# Picking from crystals that contain aluminium by band gap

I look for a band gap of 2.25 eV, within 0.30 eV, among 12 crystals that contain aluminium. The calculations are done with PBE0@PBE in GPAW, one crystal at a time. Before these calculations, the structures had been relaxed with another method, namely r2SCAN. Each candidate comes with a known mean atomic mass, given in this table.

\begin{tabular}{lrr}
\hline
candidate & structure & mean atomic mass (u) \\
\hline
Al2GaN3 & C222 & 27.62 \\
Al2SnPbO6 & I-42m & 47.59 \\
ZnAlGaO4 & Imma & 32.30 \\
Al2SbP & R3m & 51.67 \\
LuY3Al2O9 & P31m & 42.64 \\
AlGaS3 & Cc & 38.58 \\
BaAl2SnO6 & I-42m & 40.60 \\
La3AlO6 & Amm2 & 53.97 \\
Al2SiO5 & Cmcm & 20.26 \\
Al2AsP & F-43m & 39.96 \\
AlNO4 & P3\_121 & 17.50 \\
AlGa2In3P6 & Cm & 58.06 \\
\hline
\end{tabular}

Among crystals that contain aluminium, a higher mean atomic mass has mostly gone with a smaller band gap in earlier results, so I let that steer the search.

To begin, I calculate AlNO4 and obtain a band gap of 8.63 eV. That is too high, so I turn to a crystal with a higher mean atomic mass: La3AlO6, at 53.97 u. It gives 5.43 eV. The result is too high. The next candidate should have a higher mean atomic mass, so I take AlGa2In3P6, with 58.06 u, and obtain 2.32 eV. This is near enough to 2.25 eV, and I take this crystal as the one sought.